Target: a density of 8.99 g/cm³ (within 0.01 g/cm³) for Fe6Ru (C2/m). The strain along [010] under uniaxial stress is varied and each setting is calculated with PBEsol in VASP. The answer is limited to the computed settings, which are -1.5, 0, +1.5 and +3 %.

A first calculation at +3 % yields 8.93 g/cm³. The value so far is too low. Since stretching a crystal usually lowers its density, the next run uses +1.5 %, which gives 8.99 g/cm³. The result meets the target of 8.99 g/cm³ within the tolerance. The search is complete.